Finding the strain along [001] under uniaxial stress that gives Na2Se (antifluorite) a chosen uniaxial stress

At what strain along [001] under uniaxial stress does the uniaxial stress of Na2Se (antifluorite) come to -1.23 GPa, give or take 0.10 GPa? This search answers the question with PBEsol calculations run in VASP 6.6.1. Runs are available at -3, -1.5, +1.5 and +3 % and at no other settings.

We begin at -1.5 % and obtain -0.59 GPa. The value obtained so far is too high. Since more stretching needs more tensile stress, the next run uses -3 %, which gives -1.17 GPa. With -1.17 GPa at -3 %, the target is met, and the search ends after two runs.